For Mo (bcc), the uniaxial strain along z is sought at which the volume per atom equals 15.26 Å³ within a tolerance of 0.02 Å³. The calculations use r2SCAN in the unnamed plane-wave code. At settings other than -3, -2.5, -2, -1.5, -1, -0.5 and 0 %, no runs could be done.

Starting at -0.5 %, one obtains 15.56 Å³.

It is known that stretching a crystal usually gives it more volume. With the current value too high, the search therefore moves to -1.5 %, where the result is 15.41 Å³.

By a linear estimate based on the last two runs, the target lies at about -2.50 %. The next run is therefore at -2.5 %, with the result 15.25 Å³.

Since this value satisfies the tolerance, the search terminates after three runs.